To find the pressure that brings the lattice parameter a of NbRu3 (Cu3Au type) to 3.827 Å (tolerance 0.002 Å), we ran a series of PBEsol calculations in GPAW 26.7.0. Within this study, runs can be made at 0, 2.5, 5, 7.5 and 10 GPa and at no other setting.

Starting from 0 GPa, we obtain 3.848 Å.

At this stage the result was too high. It is known that pressure usually shortens the lattice parameters, so 5 GPa was chosen next, giving 3.827 Å.

This lies within the tolerance, and the search for 3.827 Å ended after two runs.